For a set of 11 crystals that contain germanium, the task is to find one with a volume per atom of 12.6 Å³, within 0.6 Å³. Candidates are calculated one by one with PBE+D2 in Quantum ESPRESSO.

Below, the table lists the mean atomic mass of each candidate, which is already known.

```
candidate  structure  mean atomic mass (u)
GeSnSe2         R-3m                 87.32
SrGeN2        P4/nmm                 47.07
Sc2Ge2Se5      P-3m1                 70.00
NiGe       CsCl type                 65.66
GeSnS2          R-3m                 63.86
GeSnTe2         R-3m                111.63
Si4GeC3        P-43m                 27.63
GeO2           Fd-3m                 34.88
Sc2Ge2Te5      P-3m1                 97.02
Si4Ge3C        P-43m                 42.78
Si5Ge3         P-43m                 44.79
```

The next candidate was chosen using a trend from earlier results for crystals that contain germanium: a higher mean atomic mass mostly goes with a larger volume per atom. The first candidate is Si5Ge3, and its volume per atom comes out as 20.6 Å³. Since the value is too high, the next candidate is Si4GeC3, with a lower mean atomic mass of 27.63 u. Its result is 12.6 Å³. This is within the tolerance, and the search ended after two runs with this crystal.